Search of crystals of space group P-3m1 for a specified value of density

From a set of 12 crystals of space group P-3m1, a crystal with a density of 3.81 g/cm³ is sought, with a tolerance of 0.20 g/cm³. The density is computed for one candidate at a time using PBE in VASP 6.6.1. Each candidate is listed below together with its mean atomic mass, which is already known.

<table>
<tr><th>candidate</th><th>mean atomic mass (u)</th></tr>
<tr><td>LiMg2Sn2</td><td>59</td></tr>
<tr><td>GaRe2Sb3</td><td>135</td></tr>
<tr><td>ZrBr5</td><td>82</td></tr>
<tr><td>CsB2P3</td><td>41</td></tr>
<tr><td>CdS4</td><td>48</td></tr>
<tr><td>Si5N3</td><td>23</td></tr>
<tr><td>Li3Ta2O</td><td>66</td></tr>
<tr><td>NbMo3Te8</td><td>117</td></tr>
<tr><td>Zn</td><td>65</td></tr>
<tr><td>CaSi2Sb2</td><td>68</td></tr>
<tr><td>Al2BAs2</td><td>43</td></tr>
<tr><td>Zn2CdSeS2</td><td>64</td></tr>
</table>

In earlier results for crystals of space group P-3m1, those with a higher mean atomic mass have mostly shown a higher density. The search makes use of this relation when selecting candidates.

The first calculation is carried out for CaSi2Sb2 and yields a density of 4.40 g/cm³. As the result is too high, a candidate with a lower mean atomic mass is taken next. For Zn2CdSeS2 (64 u), the calculation gives 5.63 g/cm³. The calculation for Zn2CdSeS2 moves the result away from the target. Since this contradicts the rule of thumb, the mean atomic mass cannot be the only relevant factor. The search proceeds with the remaining candidates. Since the result exceeds the target, the next candidate should have a lower mean atomic mass. CsB2P3, at 41 u, is selected and yields 3.97 g/cm³. With this result the search is complete after three runs. The crystal matches 3.81 g/cm³ within the tolerance.